# A wanted density of states near the Fermi level and where to find it among crystals of space group P3m1 that contain silicon

Our task is to find, among 15 crystals of space group P3m1 that contain silicon, a crystal with a density of states near the Fermi level of 0.611 states/eV per atom, within 0.020 states/eV per atom. Each candidate is calculated in turn with PBEsol, using the unnamed code.

As a guide, the following table gives the known mean atomic mass of each candidate.

| candidate | mean atomic mass (u) |
|---|---|
| Si5GeC4 | 26 |
| RuMoSiC | 59 |
| TiMoSiC3 | 35 |
| Ru2SiGe3 | 75 |
| ZrSi4Ge2C3 | 38 |
| ZrWSi | 101 |
| HfNbSi | 100 |
| Si2GeSn | 62 |
| Si5C | 25 |
| Si5C3 | 22 |
| TiWSiC3 | 49 |
| TiCrSiC3 | 27 |
| TaNbSi | 101 |
| NbMoSi | 72 |
| TaWSiC | 101 |

Since earlier results for crystals of space group P3m1 that contain silicon mostly pair a higher mean atomic mass with a higher density of states near the Fermi level, we can use the mean atomic mass to steer the search among these candidates.

For the first candidate, TiWSiC3, the density of states near the Fermi level comes to 0.378 states/eV per atom.

Since the value is too low, the search turns to a higher mean atomic mass, choosing Ru2SiGe3 (75 u). It gives 0.515 states/eV per atom.

By a linear estimate from the last two results, the target should lie at a mean atomic mass of about 93 u. The candidate left that comes nearest is HfNbSi, with 100 u, and its result is 0.620 states/eV per atom.

Since this is within the tolerance of the target, this crystal is the one we were looking for.